The question is which biaxial strain in the (0001) plane brings the maximum atomic spin moment of TaNb3Co8 (R3m) to 0.27 μB within 0.02 μB. I calculate this with PBE in VASP 6.6.1. Only the settings -2, -1, 0, +1 and +2 % can be calculated here.

The first run, at 0 %, gives 0.22 μB. The value is too low. With only one run the direction is unknown, so I try +1 % next, which gives 0.34 μB. Between 0 % and +1 % there is no further setting to try, and the target of 0.27 μB lies between their results. Neither result is within the tolerance, so I report the closer one, 0 %, with 0.22 μB. Linear interpolation suggests the target would be reached at about +0.4 %.